# The minimum direct gap of crystals of space group R3c: locating a target value

The task is to find, among 11 crystals of space group R3c, a crystal whose minimum direct gap is 2.49 eV. A deviation of 0.10 eV is allowed. The calculations use LDA in Quantum ESPRESSO, one crystal after another. The structures used here come from an earlier relaxation with PBEsol.

We start from the mean atomic mass, which is known for all candidates:

```
candidate  mean atomic mass (u)
LiTaO3                     47.2
ScBiO3                     60.4
ScAlO3                     24.0
Au3SbS3                   115.5
AlBiO3                     56.8
Na3SbS3                    41.0
LiNbO3                     29.6
GaInO3                     46.5
Li3BiS3                    46.6
Cu3SbS3                    58.4
BiFeO3                     62.6
```

Earlier results for crystals of space group R3c show that those with a higher mean atomic mass mostly have a smaller minimum direct gap. We use this to choose the next candidate.

Start with Cu3SbS3. Its minimum direct gap is 1.15 eV. This is too low. So we pick a crystal with a lower mean atomic mass: LiNbO3, with 29.6 u. It gives 3.49 eV. Draw a straight line through the last two points. It meets the target near a mean atomic mass of 41.9 u. The closest remaining candidate is Na3SbS3 (41.0 u). The result is 2.50 eV. This matches the target of 2.49 eV, so this crystal is the answer.